Pressure and the lattice parameter c of Ti3Bi4O12 (I4/mmm)

The task is to find the pressure at which the lattice parameter c of Ti3Bi4O12 (I4/mmm) reaches 31.84 Å, within 0.04 Å. PET-MAD-S 1.6 calculations in UPET provide the answer. The available runs cover 0, 2.5, 5 and 7.5 GPa and no settings in between.

The search begins at 0 GPa, which gives 32.74 Å. The current result is too high, and pressure usually shortens the lattice parameters. The search therefore tries 2.5 GPa next and obtains 32.41 Å. A straight line through the last two runs reaches the target at about 6.8 GPa. The nearest available setting is 7.5 GPa, which gives 31.85 Å. This lies within the tolerance around the target of 31.84 Å, so the search stops after three runs.

The table below gives the full sequence of runs, in the order in which we made them.

```
pressure (GPa)  c (Å)
0               32.74
2.5             32.41
7.5             31.85
```